Calculations with r2SCAN in VASP were made, one candidate at a time, to find which of 11 crystals that contain nickel reached a density of 6.08 g/cm³, within 0.20 g/cm³. The search made use of the mean atomic mass, known for every candidate, as listed in the following table.

| candidate | mean atomic mass (u) |
|---|---|
| Ni2PtRu2Si10 (R3m) | 53 |
| NiSi (Pnma) | 43 |
| NiAs2 (Pa-3) | 70 |
| NiCu (P4/mmm) | 61 |
| NiPt3Si4 (Cm) | 95 |
| Al6CoNi4Pt (P4/mmm) | 54 |
| Co3NiSiGe (Pm) | 56 |
| LiNi6P4 (P-6m2) | 44 |
| FeNi2Pd (R3m) | 70 |
| Fe3NiPdPt (P4mm) | 88 |
| SrNiO2 (Cmcm) | 45 |

In selecting candidates, I relied on the trend found earlier for crystals that contain nickel: those with a higher mean atomic mass mostly showed a higher density. Starting with NiAs2, the density was found to be 7.30 g/cm³. As the result lay above the target, NiCu was taken next for its lower mean atomic mass of 61 u, and it gave 9.29 g/cm³. The result for NiCu moved away from the target, against the rule of thumb, which showed that the mean atomic mass was not all that mattered. The search was continued. As the result lay above the target, NiSi was taken next for its lower mean atomic mass of 43 u, and it gave 6.06 g/cm³. This was the crystal that had been sought, and the search ended there.